We want to find the pressure at which ZrHfO4 (P-4m2) has a volume per atom of 10.868 Å³, give or take 0.030 Å³. To find it, we run r2SCAN calculations in VASP 6.6.1. The available settings are limited to 0, 2.5, 5 and 10 GPa.

Starting at 0 GPa, the result is 11.119 Å³. Our current value is too high, and pressure lowers the volume per atom. The search therefore moves to 2.5 GPa, which gives 10.980 Å³.

A linear estimate from the last two runs points to about 4.5 GPa. The nearest setting we can use is 5 GPa, and it gives 10.850 Å³. This lies within the tolerance around the target of 10.868 Å³, and the search stops after three runs.